### Finding a target Young's modulus among crystals of the NiAs type

Target: a Young's modulus of 68.74 GPa, within 10.00 GPa. Candidates: 10 crystals of the NiAs type. Method: PET-OMat-S in UPET 0.3.1, one calculation at a time.

We start from known values. Earlier calculations give the following mean nearest-neighbour distance for the candidates:

| candidate | mean nearest-neighbour distance (Å) |
|---|---|
| ZrSe | 2.77 |
| InSb | 3.10 |
| YSb | 3.14 |
| CuSn | 2.65 |
| NbP | 2.55 |
| SiC | 2.04 |
| InTe | 3.16 |
| MoP | 2.46 |
| PtSb | 2.80 |
| InBi | 3.18 |

Among crystals of the NiAs type, earlier results link the two properties. When the mean nearest-neighbour distance is larger, the Young's modulus is mostly lower. The choice follows this.

1. The first candidate is InTe. Its Young's modulus comes out at 44.52 GPa.
2. The result is below the target. So the next pick is InSb, with a smaller mean nearest-neighbour distance of 3.10 Å. It gives 17.04 GPa.
3. For InSb the value went the wrong way. The rule of thumb failed here. The mean nearest-neighbour distance is not the only factor. The search continues. Since the result is too low, the next candidate has a smaller mean nearest-neighbour distance. This is ZrSe, with 2.77 Å. Its result: 208.56 GPa.
4. Too high. Next comes a crystal with a larger mean nearest-neighbour distance, PtSb (2.80 Å). Result: 66.82 GPa.

That is close enough to 68.74 GPa. This crystal is the answer.